Which pressure gives KTaS3 (R3m) a mean nearest-neighbour distance of 2.467 Å, within 0.002 Å? We find out by calculation with r2SCAN in GPAW. Runs are available only at 0, 2, 4, 6 and 8 GPa.

The starting point is 0 GPa. There the value is 2.500 Å. So far the value is too high. We know that pressure usually brings the atoms closer together. The search therefore moves to 4 GPa. The result is 2.483 Å. Fitting a straight line to the last two runs gives about 7.8 GPa. So the next run is at 8 GPa. It gives 2.466 Å. At 8 GPa the result is 2.466 Å, close enough to 2.467 Å. We stop here, after three runs.